## A target ionisation energy among films that contain selenium

Goal: an ionisation energy of 6.09 eV, within 0.08 eV, among 13 films that contain selenium. Method: PBEsol in VASP, applied to one candidate after another.

Earlier calculations give the mean nearest-neighbour distance of each candidate. The table lists these values.

```
candidate,crystal structure,film,mean nearest-neighbour distance (Å)
Cd5Se2S3(110),–,"10 Å, Se at the surface",2.51
SnPb2TeSe2(100),Immm,8.7 Å,2.86
Ge4SnTe4Se(11-20),R3m,8.4 Å,2.74
HgSe(11-20),wurtzite,6.5 Å,2.60
ZnCd2Te2Se(11-20),P3m1,8.8 Å,2.60
NaBiSeS(11-20),R3m,8.2 Å,2.66
Mg3Se2S(100),I-4m2,8.3 Å,2.46
ZrSe2(100),Pca2_1,13.3 Å,2.59
NaSbTeSe(11-20),R3m,4.2 Å,2.69
Mg4TeSe3(010),Cm,6.5 Å,2.55
InAgSe2(110),I-42d,8.6 Å,2.55
Sn4Pb2Te3Se3(110),P2/m,3.8 Å,2.76
NaGdSeS(11-20),R3m,4.1 Å,2.64
```

Earlier results for films that contain selenium show a trend. Those with a larger mean nearest-neighbour distance mostly have a lower ionisation energy. We use this to guide the choice.

1. We calculate NaGdSeS(11-20) first. Its ionisation energy is 5.33 eV.
2. The last result is too low. So the next candidate has a smaller mean nearest-neighbour distance: Cd5Se2S3(110), at 2.51 Å. It gives 5.70 eV.
3. We are below the target. We pick a crystal with a smaller mean nearest-neighbour distance. That is Mg3Se2S(100), with 2.46 Å, and it gives 6.28 eV.

The search ends here without a match. From the results so far and the rule that guided the search, the wanted crystal should have a mean nearest-neighbour distance between 2.46 Å and 2.51 Å. None of the untried candidates has a mean nearest-neighbour distance in that range. The closest result was that of Mg3Se2S(100), at 6.28 eV.